Among 14 carbon interstitials, one with a defect formation energy of −2.65 eV, within 0.20 eV, was sought. Each candidate was calculated in turn with PBE in the unnamed plane-wave code.

For each candidate, the maximum shift of a host atom from earlier calculations is given here.

| candidate | crystal structure | defect | max. shift of a host atom (Å) |
|---|---|---|---|
| Be12Pt | I4/mmm | C interstitial, cell of 53 atoms | 0.53 |
| Zr3Mo3Bi2 | R32 | C interstitial, cell of 33 atoms | 0.27 |
| Ti3WCN | Imm2 | C interstitial, cell of 31 atoms | 0.09 |
| BaEuSi4 | P-3m1 | C interstitial, cell of 25 atoms | 0.70 |
| Zr2Al | I4/mcm | C interstitial, cell of 25 atoms | 0.26 |
| TaSiC2 | P6_3mc | C interstitial, cell of 33 atoms | 0.42 |
| TaC | P6_3mc | C interstitial, cell of 37 atoms | 0.31 |
| HfNbW2C3 | R3m | C interstitial, cell of 29 atoms | 0.13 |
| AlIr | P3m1 | C interstitial, −3% biaxial strain in the (0001) plane, cell of 33 atoms | 0.19 |
| Zr8CN7 | C2/m | C interstitial, cell of 33 atoms | 0.63 |
| AlNi | R-3m | C interstitial, cell of 33 atoms | 0.11 |
| ZrSi | Pnma | C interstitial, cell of 33 atoms | 0.20 |
| La2C3 | I-43d | C interstitial, cell of 41 atoms | 0.39 |
| V5Si3 | P6_3/mcm | C interstitial, cell of 33 atoms | 0.06 |

Candidates were chosen using a trend seen in earlier results for carbon interstitials, where a larger maximum shift of a host atom mostly came with a higher defect formation energy.

The search started from the C interstitial in ZrSi, which gave 1.73 eV. Being too high, this pointed to a crystal with a smaller maximum shift of a host atom. The choice was the C interstitial in V5Si3, with 0.06 Å, and it gave −2.61 eV. This crystal met the target of −2.65 eV and was therefore the one sought.